At which biaxial strain in the (0001) plane does InGaZnO4 (R3m) have a mean nearest-neighbour distance of 1.984 Å, within 0.001 Å? The calculations below, done with r2SCAN in the unnamed code, answer this. Settings other than -1.5, -0.75, 0, +0.75 and +1.5 % cannot be run.

At 0 %, the first run gives 1.981 Å.

The value so far is too low. Since stretching a crystal usually moves its atoms apart, the next run was +1.5 %, which gave 1.986 Å.

The last two runs give a linear estimate of about +0.90 %. The next run is at +0.75 %, the nearest setting, and gives 1.984 Å.

The result is within the tolerance. The search is finished after three runs.

All runs described above are listed below in the order they were made.

| strain (%) | mean nearest-neighbour distance (Å) |
|---|---|
| 0 | 1.981 |
| 1.5 | 1.986 |
| 0.75 | 1.984 |